Target ionisation energy of GeS (single layer) reached through the biaxial strain in its plane

The biaxial strain in its plane at which the ionisation energy of GeS (single layer) reaches 5.004 eV, within 0.006 eV, is sought by calculations with PBE in GPAW. No settings other than -0.5, 0, +0.5 and +1 % were considered in the runs.

At 0 %, the first run yields 5.058 eV. The value is too high. Since one run does not show which way to go, a second run is made at +1 %, giving 5.131 eV.

The target is estimated at about -0.74 % by a straight line through the last two points. A run at -0.5 %, the nearest available setting, gives 5.005 eV. The target of 5.004 eV is met within the tolerance, and the search is stopped.